We look for a crystal with an effective electron mass of 0.803 mₑ, give or take 0.020 mₑ, among 12 crystals that contain zinc. Each candidate is calculated in turn with PBEsol in VASP. For each candidate, the minimum direct gap from earlier calculations is listed here.

```
candidate             structure  minimum direct gap (eV)
Zn7SeS6                    Imm2                     1.77
MgZn3Hg2Se6                  Cm                     0.30
Zn4SnS6                      Cc                     1.18
Na3LiZn2S4                 Imm2                     1.59
Zn5TeSe2S2                  R3m                     0.32
ZnCdSn4O10                 Amm2                     0.85
ZnSe2O5                    C2/c                     3.24
Mg3Zn2CdSe3S3              P31m                     1.73
Zn3SeS2                    P31m                     1.73
NaZnF3         cubic perovskite                     5.33
Zn2AlInO5              P6_3/mmc                     1.61
Zn3Sn2O5                   Imm2                     1.97
```

Among crystals that contain zinc, a larger minimum direct gap mostly goes with a larger effective electron mass, according to earlier results. This guided which candidate to try next.

For Zn3Sn2O5, the first candidate, the calculated effective electron mass is 0.509 mₑ. The result is below the target. We therefore pick ZnSe2O5, whose minimum direct gap is larger at 3.24 eV, and obtain 0.794 mₑ. This is within the tolerance of the target value, so this crystal is the one we wanted and no further candidates need to be checked.